Which value of the pressure gives Ba3SrH6Se12N2 (P-6) the required mean nearest-neighbour distance

In this exercise we ask at which pressure the mean nearest-neighbour distance of Ba3SrH6Se12N2 (P-6) reaches 1.8813 Å, within 0.0020 Å. We answer it with r2SCAN calculations in the unnamed code. Keep in mind that results can be obtained for 0, 2, 4 and 8 GPa only, so those are the settings we can check.

As a starting point we take 0 GPa, which gives 1.9074 Å. So far the result is too high. Here it helps that pressure usually brings the atoms closer together. Following that, we move to 2 GPa, which gives 1.8934 Å. Using a linear estimate through the last two points gives about 3.7 GPa. The nearest setting is 4 GPa, and there the value is 1.8822 Å. We are within the tolerance now, and the search stops.